For BaZrNi10 (P6/mmm), the biaxial strain in the (0001) plane is varied until the volume per atom reaches 13.75 Å³ within 0.04 Å³. All runs use PBE in Quantum ESPRESSO. Calculations can be performed at -2, -1, 0, +1 and +2 % only.

The first run, at +2 %, gives 14.29 Å³. It is known that stretching a crystal usually gives it more volume. As the value so far is too high, +1 % is the appropriate next setting. It yields 14.11 Å³. The last two runs define a straight line that meets the target at about −1.0 %. The nearest possible setting, −1 %, yields 13.74 Å³. This is within the tolerance of the target, and the search ends after three runs.

The complete sequence of runs, as performed, is given in the table that follows.

| strain (%) | volume per atom (Å³) |
|---|---|
| 2 | 14.29 |
| 1 | 14.11 |
| −1 | 13.74 |